Let us find the strain along [001] under uniaxial stress at which ZrTa2 (I4/mmm) reaches a mean nearest-neighbour distance of 2.8832 Å, to within 0.0006 Å. We try settings one at a time, calculating each with LAMMPS at the EAM level. The available settings are limited to -3, -1.5, 0, +1.5 and +3 %.

The first run, at 0 %, gives 2.8893 Å.
The current value is too high, and stretching a crystal usually moves its atoms apart. Both together point to -3 % as the next setting. Running it gives 2.8835 Å.
This is within the tolerance, so the search ends here.